At which pressure does the lattice parameter c of BN (P6_3/mmc) reach 6.78 Å, within 0.05 Å? GFN1-xTB calculations in tblite 0.8.0 answer this. Calculations are available only at the following settings: 0, 1.5, 3 and 4.5 GPa.

The run at 4.5 GPa comes first and gives 5.82 Å. Because pressure usually shortens the lattice parameters and the value so far is too low, 3 GPa is the setting to try next. It gives 5.99 Å. The last step fell short of the target, so the search continues to 0 GPa, which gives 6.76 Å. This is within the tolerance, which ends the search after three runs.